The shear modulus of crystals of space group Pmm2 that contain phosphorus and the search for a wanted value

This section searches 11 crystals of space group Pmm2 that contain phosphorus for one with a shear modulus of 35.80 GPa, to within 0.60 GPa. Candidates are calculated one at a time with PBEsol in the unnamed plane-wave code. The following table collects the formation energy of every candidate, taken from earlier calculations.

| candidate | formation energy (eV/atom) |
|---|---|
| Al3InSbAsP2 | -0.3189 |
| Ta2WMoP4 | -0.8219 |
| In6Sb5P | -0.0761 |
| TaGaCd2P4 | -0.0691 |
| GaIn5SbP5 | -0.1756 |
| In3As2P | -0.1936 |
| Al6Sb5P | -0.1699 |
| Al2In2SbAsP2 | -0.2521 |
| AlGa3Sb3P | -0.1676 |
| AlIn3SbAsP2 | -0.1946 |
| In6Sb3AsP2 | -0.1012 |

Earlier results suggest a useful rule for crystals of space group Pmm2 that contain phosphorus: where the formation energy is higher, the shear modulus is mostly lower. The search followed this rule in choosing candidates.

For Ta2WMoP4, the first candidate, the shear modulus is 141.07 GPa. With the result too high, GaIn5SbP5 is chosen next for its higher formation energy of -0.1756 eV/atom. It gives 30.00 GPa. A straight line through the last two results puts the target at a formation energy of about -0.2093 eV/atom. Of the remaining candidates, AlIn3SbAsP2 comes nearest, with -0.1946 eV/atom, and it gives 29.56 GPa. Against the rule of thumb, AlIn3SbAsP2 lies further from the target than the previous candidate. Evidently the formation energy is not all that counts, and further candidates are considered. Since the result lies below the target, the next candidate should have a lower formation energy. This is Al2In2SbAsP2, with -0.2521 eV/atom, and its calculation gives 32.16 GPa. By a linear estimate from the last two runs, the target lies at a formation energy of about -0.3326 eV/atom. The calculation for the nearest remaining candidate, Al3InSbAsP2 with -0.3189 eV/atom, gives 35.50 GPa. With this result the search is complete: this crystal is the one that was looked for, and it took five runs to find it.